For Re (hcp), we search for the biaxial strain in the (11-20) plane that brings the density to 20.71 g/cm³, allowing a deviation of 0.04 g/cm³. All runs use PBE in GPAW 26.7.0. Only the following settings are available for runs: 0, +1, +2 and +3 %.

We begin at +1 % and obtain 20.48 g/cm³. Because stretching a crystal usually lowers its density, a result that is too low points toward 0 %. Running at 0 %, we obtain 20.73 g/cm³. This result is close enough to the target of 20.71 g/cm³, and we stop here after two runs. Interpolated between the runs, the value would equal 20.71 g/cm³ at roughly +0.08 %.